# Finding the pressure that gives MoBi2O6 (Cmce) a chosen lattice parameter c

For MoBi2O6 (Cmce), the lattice parameter c depends on the pressure. The search seeks a lattice parameter c of 5.3524 Å, within 0.0020 Å. The calculations use VASP with PBEsol. The possible settings are 0, 4, 8 and 12 GPa. Values between them were not calculated.

A first calculation at 0 GPa yields 5.3906 Å. The result so far was too high. Since pressure usually shortens the lattice parameters, the next run used 8 GPa. It gave 5.3621 Å. A linear estimate from the last two runs puts the target near 10.7 GPa. The closest setting is 12 GPa, which gives 5.3533 Å. This is within the tolerance, and the search ended.